The search covers 9 crystals of four elements, with the aim of finding a minimum direct gap of 0.54 eV (tolerance 0.09 eV). Candidates were calculated one after another with LDA in GPAW 26.7.0. The formation energy of each candidate, taken from earlier calculations, is listed below.

| candidate | structure | formation energy (eV/atom) |
|---|---|---|
| MgV2CdO7 | C2 | -2.526 |
| Sc2GaInO6 | P-3m1 | -2.815 |
| BaCaHf2O6 | P4/mmm | -3.627 |
| ZrHfPb2O6 | P4mm | -2.812 |
| MgZn2CdO4 | P3m1 | -1.850 |
| BaSrTe2O6 | Pm | -2.239 |
| ZnAl2Se2S2 | Cmm2 | -0.952 |
| MgCd2HgTe4 | Pm | -0.427 |
| ZnCdSn2O6 | R3 | -1.788 |

Among crystals of four elements, a higher formation energy has mostly gone with a smaller minimum direct gap in earlier results, and the selection was made accordingly.

The search starts with ZnAl2Se2S2, which gives 2.16 eV. Too high. Moving to a higher formation energy, the next candidate is MgCd2HgTe4 (-0.427 eV/atom), which yields 0.50 eV. With this result within the tolerance, the search is complete. It required two runs.